**Finding the strain along [100] under uniaxial stress that gives HfTi2VO8 (Cmmm) its wanted volume per atom**

For HfTi2VO8 (Cmmm), we search for the strain along [100] under uniaxial stress that yields a volume per atom of 11.305 Å³ within 0.010 Å³, running SevenNet-0 calculations in SevenNet 0.13.0. Only the settings -1.6, -0.8, 0, +0.8 and +1.6 % enter the calculations, so the answer must come from among them.

At -0.8 %, the first calculation yields 11.124 Å³. The value so far is too low. Since stretching a crystal usually gives it more volume, the search moves to +0.8 %, which gives 11.240 Å³. The linear estimate from the last two runs points to about +1.70 %. We run the nearest available setting, +1.6 %, and obtain 11.301 Å³. This meets the target of 11.305 Å³ within the tolerance, so no further runs are needed.